Minimum direct gap among crystals with the rock-salt structure

Calculations with LAK in VASP are made, one candidate after another, to find which of 8 crystals with the rock-salt structure reaches a minimum direct gap of 2.375 eV within 0.200 eV. Structural relaxation preceded these calculations and was carried out with PBEsol. The mean atomic mass is already known for each candidate and is listed below:

```
candidate  mean atomic mass (u)
RbCl                         60
CdS                          72
MgO                          20
LiH                           4
LiI                          67
LiCl                         21
SnSe                         99
NaCl                         29
```

Among crystals with the rock-salt structure, a higher mean atomic mass has generally gone together with a smaller minimum direct gap in earlier results, and the search makes use of this.

LiI is calculated first and gives 5.840 eV. The value lies above the target. The search therefore turns to SnSe, whose mean atomic mass of 99 u is higher, and obtains 0.387 eV. Being too low, this result points to a crystal with a lower mean atomic mass. The choice falls on CdS (72 u), which yields 3.205 eV. The search ends without a match. From the results so far and the rule that guided the search, the wanted crystal should have a mean atomic mass between 72 u and 99 u. None of the untried candidates falls in that range. The closest result was that of CdS, at 3.205 eV.